This section seeks, among 10 crystals of space group P3m1 that contain sulfur, one whose band gap is 1.604 eV within 0.070 eV. Each candidate is calculated in turn with PW91 in SIESTA. For each candidate, the mean nearest-neighbour distance is already known from earlier calculations and is given in the following table.

| candidate | mean nearest-neighbour distance (Å) |
|---|---|
| Zn6SeS5 | 2.361 |
| Mg3ZnS4 | 2.431 |
| Cd8SeS7 | 2.559 |
| ZnCdSeS | 2.458 |
| Cd6SeS5 | 2.564 |
| CdHgS2 | 2.558 |
| CdHgTeS | 2.652 |
| Hg6SeS5 | 2.578 |
| ZnHgS2 | 2.410 |
| MgCd2S3 | 2.510 |

Within crystals of space group P3m1 that contain sulfur, earlier results show that the band gap is mostly smaller where the mean nearest-neighbour distance is larger. This tendency guides the selection.

1. First, Cd6SeS5 is calculated, giving a band gap of 0.860 eV.
2. To bring the value up, the next candidate is MgCd2S3, whose mean nearest-neighbour distance is smaller at 2.510 Å. The result is 1.653 eV.

Since the result is close enough to the target of 1.604 eV, this is the crystal sought, found after two runs.